The search is for one of 11 crystals of three elements with an effective electron mass of 1.32 mₑ, give or take 0.05 mₑ. Each candidate is calculated in turn with PBEsol+D3 in SIESTA. Before these calculations, the structures had been relaxed with PBE.

From previous calculations, the candidates have these values of minimum direct gap:

```
candidate  structure  minimum direct gap (eV)
Mg3CdO4         P3m1                    1.095
CaCO3           Pnma                    4.579
Mg4Zn3O7         R3m                    2.260
AlGa3P4         Amm2                    1.563
Ca6GaN5     P6_3/mcm                    1.055
SrCO3           Pnma                    4.520
BaCO3           Pnma                    4.274
Al3Ga2Sb5         Cm                    0.581
MgCO3           Pnma                    4.422
Mg6SeS5         P3m1                    2.654
Zn5CdS6         P3m1                    1.582
```

Among crystals of three elements, a larger minimum direct gap has mostly gone together with a larger effective electron mass in earlier results. That helps decide which candidate to try.

First up is BaCO3, and its effective electron mass is 0.55 mₑ. That is too low, so the next pick has a larger minimum direct gap: CaCO3, at 4.579 eV. It gives 1.32 mₑ. The answer is CaCO3, at 1.32 mₑ, found in two runs.